# Setting the share of Sn replaced by Ti to reach a chosen density in SnS2 (CdI2 type)

For SnS2 (CdI2 type), we search for the share of Sn replaced by Ti that brings the density to 3.47 g/cm³. A result within 0.07 g/cm³ counts as a match. The method is rev-vdW-DF2, and the program is VASP. The runs are limited to 0, 33.3, 66.7 and 100 %.

The first run is at 0 %. It gives 4.40 g/cm³. The search started at one end of the range, and the result was too high. That leaves only the settings on one side. I chose 33.3 % for the next run. The result was 4.03 g/cm³. The result moved toward the target but fell short. We take a further step, to 66.7 %, and get 3.69 g/cm³. A straight line through the last two runs reaches the target at about 88 %. The nearest setting we can use is 100 %. It gives 3.32 g/cm³. The settings 66.7 % and 100 % are neighbours. The target of 3.47 g/cm³ lies between their results. Neither result is within the tolerance. The closest one is 100 %, with 3.32 g/cm³. A straight line between the two results reaches the target at about 86 %.